# Search over strain along [010] under uniaxial stress for a wanted uniaxial stress of Ga (Cmce)

Using GPAW with PBEsol, the search determines the strain along [010] under uniaxial stress at which the uniaxial stress of Ga (Cmce) equals −2.0 GPa, within a tolerance of 0.2 GPa. Runs are possible only at the following settings: -2, -1, +1 and +2 %.

At +2 %, the starting point, the result is 2.2 GPa.
The latest result is too high. The next setting is taken from the side indicated by the fact that more stretching needs more tensile stress, so the search proceeds to +1 %, where the value is 1.1 GPa.
Following a straight line through the previous two runs, the target should lie near −1.8 %. The nearest setting that can be used is −2 %, and it yields −1.9 GPa.
The result is within the tolerance, so the workflow accepts it and stops the search.

For reference, the runs described so far are listed below in the order in which they were performed.

| strain (%) | uniaxial stress (GPa) |
|---|---|
| 2 | 2.2 |
| 1 | 1.1 |
| −2 | −1.9 |